The question is which strain along [1-100] under uniaxial stress brings the uniaxial stress of CuCl (wurtzite) to 0.599 GPa, within 0.060 GPa. Calculations with PBE in VASP 6.6.1 answer it. The available settings are -2, -1, +1 and +2 %. No others can be run.

Starting at -2 % yields -0.588 GPa. The value so far is too low. It is known that more stretching needs more tensile stress. This points to +1 %. The run there gave 0.303 GPa. The linear estimate from the last two runs is about +2.0 %. The closest setting on offer is +2 %. The result is 0.615 GPa. The result lies within the tolerance. No further runs are needed.